We sought the share of Na replaced by Li at which the volume per atom of NaNO2 (Imm2) reaches 10.039 Å³ to within 0.200 Å³, using PBEsol calculations in VASP. Runs are available at 0, 33.3, 66.7 and 100 % and at no other settings.

The first calculation, at 33.3 %, gave 12.201 Å³. The result lies above the target. To establish the trend, a second point was calculated at 66.7 %, giving 11.161 Å³.

Since the step did not go far enough, the next point was taken beyond it, at 100 %, giving 10.069 Å³. The result is within the tolerance, and no further runs were needed. In total the search took three runs.